One candidate at a time, r2SCAN calculations in VASP 6.6.1 give the density of 12 crystals that contain thallium until one reaches 7.4 g/cm³, within 0.2 g/cm³.

Already at hand is the mean atomic mass of every candidate:

```
candidate         structure  mean atomic mass (u)
NaTlS2                P-4m2                    73
ZnTlCl3    cubic perovskite                    75
Cs3Tl2Cl9              R-3c                    80
TlBr2                  R-3m                   121
TlAgS2                 P3m1                    94
Tl3O             Cu3Au type                   157
TlPbF3     cubic perovskite                    94
CsTlF4                 Pbcm                    69
LiTlSe2               P-4m2                    92
TlB             zinc blende                   108
TlGe2                P6/mmm                   117
TlSbO2             I4_1/amd                    90
```

Earlier results for crystals that contain thallium show that a higher mean atomic mass mostly goes with a higher density. This guides the choice.

A first run on CsTlF4 returns a density of 5.8 g/cm³. Below target, so LiTlSe2 is chosen for its higher mean atomic mass of 92 u. It yields 5.6 g/cm³. The rule of thumb fails for LiTlSe2, whose result drifted from the target. More than mean atomic mass is at work. To bring the value up, the next candidate has a higher mean atomic mass: TlGe2 (117 u). It returns 7.3 g/cm³. This is the crystal that was looked for.